### Setting the strain along [010] under uniaxial stress so that AlGa2InP2N2 (P2) has the required volume per atom

Find the strain along [010] under uniaxial stress that brings the volume per atom of AlGa2InP2N2 (P2) to 16.350 Å³ within 0.009 Å³. Calculations use PET-MAD-S 1.6 in UPET 0.3.1. Calculations can only be run at the following settings: -2, -1, 0, +1 and +2 %.

A first calculation at 0 % yields 16.398 Å³. The value so far is too high. Since stretching a crystal usually gives it more volume, the next setting to try is −1 %, which gives 16.346 Å³. The result agrees with the target of 16.350 Å³ within the tolerance, so no further runs are needed.